The question was which of 10 crystals of space group Amm2 that contain arsenic comes to an estimated Vickers hardness of 10.8 GPa, within 0.3 GPa. I calculated the estimated Vickers hardness one candidate at a time with PET-OMat-S in UPET 0.3.1. The table below lists the volume per atom of each candidate, taken from earlier calculations.

| candidate | volume per atom (Å³) |
|---|---|
| AlB3As4 | 16.398 |
| GaIn3As4 | 28.192 |
| B8SbAsP6 | 12.717 |
| In4SbAs3 | 31.370 |
| Al2Ga2AsP3 | 21.532 |
| Ga4SbAs3 | 25.368 |
| In4SbAs2P | 30.537 |
| Al4SbAs3 | 25.160 |
| Al3GaSbAs3 | 25.282 |
| Al4SbAsP2 | 23.666 |

Earlier results for crystals of space group Amm2 that contain arsenic show that those with a larger volume per atom mostly have a lower estimated Vickers hardness, and I used this to guide the choice. The first candidate was B8SbAsP6, with an estimated Vickers hardness of 19.7 GPa. Being too high, the result pointed to a crystal with a larger volume per atom. That was Al4SbAsP2, at 23.666 Å³, with a result of 5.6 GPa. A linear estimate from the last two results gives a volume per atom of roughly 19.628 Å³, so I took Al2Ga2AsP3, the nearest of those left at 21.532 Å³, and got 6.9 GPa. On a straight line through the previous two points the target falls at a volume per atom of about 15.130 Å³. Taking the nearest candidate left, AlB3As4 (16.398 Å³), gave 11.0 GPa. That matches 10.8 GPa, so this crystal is the one the search was after.